The question is which of 12 films that contain indium has a surface energy of 0.16 J/m², within 0.03 J/m². Candidates were calculated one after another with MACE-MPA-0 using MACE. The mean nearest-neighbour distance of each candidate, as known from earlier calculations, is listed in the following table.

| candidate | crystal structure | film | mean nearest-neighbour distance (Å) |
|---|---|---|---|
| AlIn2As2P(11-20) | P3m1 | 6.3 Å | 2.50 |
| Al2InP3(100) | Cmc2_1 | 12.0 Å | 2.38 |
| In2CuAgTe2Se2(100) | C2 | 12.2 Å | 2.57 |
| GaIn2Te3(100) | C2/m | 19.2 Å | 2.97 |
| Sc4InN5(100) | C2/m | 13.8 Å | 2.15 |
| YAl2InN4(11-20) | P3m1 | 6.8 Å | 1.93 |
| In3SbTe2(100) | Immm | 4.3 Å | 2.91 |
| GaInP2(11-20) | P3m1 | 6.1 Å | 2.40 |
| Ga4InAs5(11-20) | R3m | 6.2 Å | 2.48 |
| AlInSbAs(11-20) | P3m1 | 6.5 Å | 2.55 |
| Ga3InSbAs3(010) | Cm | 6.3 Å | 2.51 |
| Al3InAs4(010) | Cm | 6.1 Å | 2.47 |

Among films that contain indium, a larger mean nearest-neighbour distance has been found in earlier results to go mostly with a lower surface energy, and the choice of candidates was guided accordingly.

The first candidate is AlInSbAs(11-20), whose surface energy was calculated as 0.42 J/m². The target having been exceeded, In2CuAgTe2Se2(100) was chosen for its larger mean nearest-neighbour distance of 2.57 Å. Its calculation gave 0.47 J/m². Against the rule of thumb, In2CuAgTe2Se2(100) led away from the target. The mean nearest-neighbour distance is thus not the sole factor, and further candidates were considered. As the value exceeded the target, In3SbTe2(100), whose mean nearest-neighbour distance is larger at 2.91 Å, was calculated next and gave 0.18 J/m². This crystal was therefore identified as the one sought, after three runs.